Among 10 crystals that contain gallium, one with a bulk modulus of 44.47 GPa (tolerance 3.00 GPa) is sought. Each candidate is calculated in turn with MACE-MPA-0 in MACE 0.3.16. Earlier calculations give the formation energy of each candidate:

| candidate | structure | formation energy (eV/atom) |
|---|---|---|
| Al2Ga3InN6 | P-4m2 | −0.715 |
| GaB5P6 | Cm | −0.267 |
| Ga2CuAgO4 | P-6m2 | −1.421 |
| GaCuS2 | P6_3/mmc | −0.387 |
| Ga12Co3Ir | Amm2 | −0.298 |
| GaIn3Sb4 | Pmm2 | −0.126 |
| AlGa3Au4O8 | P-3m1 | −1.455 |
| GaAg2BiO4 | P-3m1 | −1.005 |
| GaNi2As | Pmc2_1 | −0.317 |
| AlGaAg2S4 | I-42m | −0.613 |

In earlier results for crystals that contain gallium, formation energies and bulk moduli mostly move in opposite directions, a higher formation energy going with a lower bulk modulus. This guides the choice.

The first run, for GaNi2As, gives 109.12 GPa. To come down, the search turns to a higher formation energy: GaIn3Sb4 (formation energy −0.126 eV/atom) yields 42.88 GPa. This matches 44.47 GPa within the tolerance, so this crystal is the one looked for.